Calculations with N12, run in VASP, are made one candidate at a time to find which of 11 crystals of two elements reaches a band gap of 1.33 eV, within 0.10 eV. Each candidate is listed here with its mean atomic mass, which needs no new calculation.

| candidate | structure | mean atomic mass (u) |
|---|---|---|
| Li2O | rutile | 9.96 |
| ZnTe | wurtzite | 96.49 |
| BaS2 | Immm | 67.15 |
| GaAs | Pa-3 | 72.32 |
| AlN | rock salt | 20.49 |
| In2Pt | I4/mcm | 141.57 |
| SrO | P6_3/mmc | 51.81 |
| W2Mo3 | I4/mmm | 131.11 |
| ZrO2 | fluorite | 41.07 |
| SnSb | Pmna | 120.23 |
| CaS2 | Immm | 34.73 |

The choice here is guided by earlier results for crystals of two elements: a higher mean atomic mass mostly comes with a smaller band gap. The search begins with W2Mo3. Its band gap is 0.00 eV. To bring the value up, the search moves to a lower mean atomic mass. With 96.49 u, ZnTe is chosen, and it gives 1.33 eV. This crystal is the one that was looked for, and the search ends here.